Using LDA in GPAW 26.7.0, we look for the biaxial strain in its plane that brings the ionisation energy of WMoTe4 (single layer) to 5.010 eV, within 0.006 eV. The runs can only be made at the following settings: -1.5, -0.75, 0, +0.75 and +1.5 %.

A first calculation at 0 % yields 5.068 eV.

The result lies too high. One point alone does not show the trend, so we add a run at −1.5 %, which yields 5.011 eV. With this result close enough to 5.010 eV, the search ends after two runs.